**CrMoSb4 (P2/m): finding the biaxial strain in the (001) plane that gives a chosen density**

I looked for the biaxial strain in the (001) plane at which CrMoSb4 (P2/m) has a density of 7.867 g/cm³, allowing 0.008 g/cm³ either way, and used PBEsol in VASP 6.6.1 for every run. The settings are limited to -1.5, -1, -0.5 and 0 %, so any run has to use one of them.

The search began at 0 %, with a result of 7.815 g/cm³.

The current value is too low. Stretching a crystal usually lowers its density, so I chose −0.5 % as the next setting. It gave 7.867 g/cm³.

Since this lies within the tolerance, no further runs were needed. The search took two runs in total.